A series of PBEsol calculations with SIESTA was used to identify the biaxial strain in its plane at which the electron affinity of AlCl3 (single layer) comes to 2.560 eV, within 0.009 eV. Calculations are available only at the following settings: 0, +1, +2 and +3 %.

The search started at +2 % with a result of 2.505 eV. This lies below the target. A second run at 0 %, needed to determine the direction of change, yields 2.386 eV. The straight line through the last two points meets the target at roughly +2.9 %. We therefore ran +3 %, the nearest available setting, and obtained 2.565 eV. The result is within the tolerance, so no further runs were required.

For reference, all calculations are collected below in the sequence in which they were carried out.

| strain (%) | electron affinity (eV) |
|---|---|
| 2 | 2.505 |
| 0 | 2.386 |
| 3 | 2.565 |